Which of 12 crystals of space group I-4m2 has a maximum zone-centre phonon frequency without LO shift of 467 cm⁻¹, within 20 cm⁻¹? The maximum zone-centre phonon frequency without LO shift is calculated with PBEsol in Quantum ESPRESSO 7.5, one candidate at a time. The following table gives the bulk modulus for every candidate, taken from earlier calculations.

| candidate | bulk modulus (GPa) |
|---|---|
| Al2GaP2N | 108.9 |
| TiSiO4 | 218.4 |
| In5As2P3 | 61.8 |
| Si5Sn | 81.6 |
| Zn3Te2Se | 55.1 |
| Al3As2P | 77.0 |
| ZnHg2Te3 | 45.0 |
| GaB2PN2 | 213.5 |
| Al2BSb2As | 71.8 |
| Zn2HgS3 | 72.6 |
| SiGe9 | 70.0 |
| ZnCd2Te3 | 45.0 |

Earlier results for crystals of space group I-4m2 show that those with a higher bulk modulus mostly also have a higher maximum zone-centre phonon frequency without LO shift, and this guides the choice among the candidates. The search starts with Al3As2P, which gives 424 cm⁻¹. With the value below the target, Si5Sn is chosen for its higher bulk modulus of 81.6 GPa. Its result is 476 cm⁻¹. This crystal is therefore the one sought, and the search ends here.